Which of 11 crystals of three elements has a mean nearest-neighbour distance of 1.9057 Å, to within 0.0300 Å? To answer this, the mean nearest-neighbour distance is calculated with PBEsol in VASP for one candidate at a time. The table below gives the mean atomic mass of every candidate, which is known in advance.

| candidate | structure | mean atomic mass (u) |
|---|---|---|
| ZrCoGe2 | Pmc2_1 | 74 |
| YMn2Sb2 | P-3m1 | 88 |
| YGa2N3 | Cmc2_1 | 45 |
| Na8S3O | Pm-3m | 25 |
| Ti2NbRu3 | P4/mmm | 82 |
| ZnSiSb2 | P4/mmm | 84 |
| Al4Sb3N | P-43m | 61 |
| Si5Ge6Sn | P-4m2 | 58 |
| SrAl4O7 | C2/c | 26 |
| Y5InN6 | C2/m | 54 |
| KAuCl4 | P2_1/c | 63 |

Previous results for crystals of three elements indicate that the mean nearest-neighbour distance is mostly larger where the mean atomic mass is higher. This relation informs the selection. The first calculation, for Al4Sb3N, gives a mean nearest-neighbour distance of 2.2401 Å. Since the value exceeds the target, the next candidate should have a lower mean atomic mass. The choice falls on SrAl4O7 (26 u), which gives 1.8136 Å. The result lies below the target. A candidate with a higher mean atomic mass is therefore selected, namely YGa2N3, at 45 u, and its calculation yields 1.9947 Å. The search concluded without a result after three runs. Taken together with the guiding criterion, the computed values indicate a mean atomic mass between 26 u and 45 u for the sought crystal, but no untried candidate lies within that range. Of the crystals studied, YGa2N3 came nearest, with 1.9947 Å.